We look for the isotropic strain at which Mo (bcc) has a volume per atom of 16.12 Å³, within 0.07 Å³. The runs use r2SCAN in the unnamed code. The search is limited to 0, +0.5, +1, +1.5, +2, +2.5 and +3 %. Runs at other settings are not possible.

We start at 0 %. The result is 15.64 Å³.

Because a stretched lattice has more volume per atom, a result that is too low calls for a move toward +1 %. That run gives 16.12 Å³. That matches 16.12 Å³ within the tolerance, and the search is done.